To identify, among 11 crystals of space group P4/mmm, a crystal with a transverse speed of sound of 2.06 km/s to within 0.08 km/s, PET-OMat-S calculations in UPET are carried out for one candidate after another.

For each candidate the volume per atom has been computed before, and the results are set out here.

| candidate | volume per atom (Å³) |
|---|---|
| MnCrTe2 | 23.639 |
| TiNi2W | 13.314 |
| NbRu3Si2 | 13.722 |
| AlGa4Co5 | 11.898 |
| FeAgPd6 | 15.266 |
| La2ZnPt | 25.927 |
| ScVPb2O6 | 13.014 |
| HfTiN2 | 10.778 |
| AgPd2Sn | 17.255 |
| Mn4Al5Co | 12.935 |
| NbMoGe4 | 15.991 |

The choice is guided by earlier results for crystals of space group P4/mmm, in which the transverse speed of sound is mostly lower where the volume per atom is larger.

We begin with ScVPb2O6, which gives 2.57 km/s.

Being too high, the result points towards a larger volume per atom. The choice falls on NbMoGe4 (15.991 Å³), which gives 3.57 km/s.

With NbMoGe4, the value has moved in the wrong direction, so factors other than the volume per atom must play a part. The search goes on. To lower the result, a candidate with a larger volume per atom is needed, and MnCrTe2 (23.639 Å³) is calculated next, giving 2.06 km/s.

As the value lies within the tolerance of the target, this crystal is the one sought, found after three runs.